### Finding a crystal with a given effective hole mass among crystals that contain indium

Here we search for an effective hole mass of 1.4 mₑ, within 0.1 mₑ, among 10 crystals that contain indium. Candidates are calculated one at a time with r2SCAN in VASP 6.6.1. The crystal structures had been relaxed with PBE before these calculations. The table below lists the band gap for each candidate, taken from earlier calculations.

```json
[
  {"candidate": "LuInSi2O7", "structure": "C2", "band gap (eV)": 3.97},
  {"candidate": "Al2In5As3P4", "structure": "R3m", "band gap (eV)": 0.72},
  {"candidate": "In8As3P5", "structure": "Pm", "band gap (eV)": 0.47},
  {"candidate": "GaInO3", "structure": "R-3c", "band gap (eV)": 1.82},
  {"candidate": "InTl2SbS4", "structure": "P-42c", "band gap (eV)": 1.28},
  {"candidate": "AlIn3P4", "structure": "P-43m", "band gap (eV)": 1.54},
  {"candidate": "ScInSi2O7", "structure": "C2", "band gap (eV)": 4.09},
  {"candidate": "Al2In2SbAsP2", "structure": "Pmm2", "band gap (eV)": 0.96},
  {"candidate": "Ga4InN5", "structure": "R3m", "band gap (eV)": 0.86},
  {"candidate": "Sc3InN4", "structure": "C2/m", "band gap (eV)": 1.37}
]
```

Earlier results for crystals that contain indium show that those with a larger band gap mostly have a larger effective hole mass. We use this to guide the choice.

For Al2In5As3P4, our first candidate, the calculation gives 0.2 mₑ. We need a higher result, which points to a larger band gap. GaInO3, with 1.82 eV, gives 1.4 mₑ. The result is within the tolerance, and this crystal is the one the search was after.